Sought: one of 8 crystals of space group P4/m with a mean nearest-neighbour distance of 2.242 Å, within 0.020 Å. Candidates are calculated one at a time with MACE-MPA-0 in MACE 0.3.16.

Each candidate is listed with its known mean atomic mass:

```
candidate	mean atomic mass (u)
Li2TiWO6	34
CaHfB4C4	31
Li2TaNbO6	38
CaZrB4C4	22
ReMoS6	59
Fe5Rh4Ir	88
Li2TaAsO6	37
CaTiB4C4	18
```

Within crystals of space group P4/m, earlier results show mean atomic mass and mean nearest-neighbour distance mostly rising together, a higher mean atomic mass with a larger mean nearest-neighbour distance. This guides the search. For Li2TaAsO6, the first candidate, the mean nearest-neighbour distance is 1.977 Å. The result lies below the target, so ReMoS6 is tried next, as its mean atomic mass is higher (59 u). It gives 2.240 Å. This is within the tolerance, and the search stops at this crystal after two runs.